# InS (single layer): the strain along a shortest lattice vector under uniaxial stress at which a target band gap is reached

The question is at which strain along a shortest lattice vector under uniaxial stress the band gap of InS (single layer) reaches 1.709 eV, within 0.020 eV. It is answered by PBEsol calculations in VASP 6.6.1. Only the settings 0, +1.5, +3 and +4.5 % can be used for the runs.

A starting run at +1.5 % yields 1.809 eV.
The value is too high. Since the direction is not yet known, +3 % is tried next, and 1.702 eV is obtained.
The result lies close enough to the target, and no further runs are needed. In total, two runs were made.